# Search over strain along [001] under uniaxial stress for a prescribed minimum direct gap of AlGaInAs3 (Cm)

We sought the strain along [001] under uniaxial stress at which the minimum direct gap of AlGaInAs3 (Cm) reaches 0.544 eV, within 0.004 eV, using PBEsol calculations in VASP 6.6.1. Runs are available at -1, -0.5, 0, +0.5 and +1 % and at no other settings.

Starting at 0 %, we obtain 0.516 eV. Since the first value is below the target and its dependence on the setting is not yet known, a second run at +0.5 % was made. The result is 0.494 eV. A straight line through the last two runs reaches the target at about -0.64 %. The nearest available setting is -0.5 %, which gives 0.536 eV. As the value moved towards the target without reaching it, we went on to -1 %, where the result is 0.556 eV. Between the neighbouring settings -1 % and -0.5 % the result passes through the target of 0.544 eV, but neither setting itself comes within the tolerance. The best available result is therefore that for -0.5 %, 0.536 eV. On a linear interpolation, the target corresponds to about -0.70 %.